Finding the biaxial strain in the (001) plane that sets the density of AlGaIn2N4 (I-4)

This search finds the biaxial strain in the (001) plane for which the density of AlGaIn2N4 (I-4) equals 6.04 g/cm³ within 0.01 g/cm³. Calculations: PBE+D3, CP2K. The available settings are -1.5, 0, +1.5 and +3 %. No other settings can be run.

A first calculation at +3 % returns 5.84 g/cm³. The value so far is too low. Since stretching a crystal usually lowers its density, the next setting is +1.5 %. It gives 5.90 g/cm³. A straight line through the last two points gives about −2.0 %. The nearest available setting is −1.5 %. It yields 6.04 g/cm³. The result meets the tolerance. We stop here.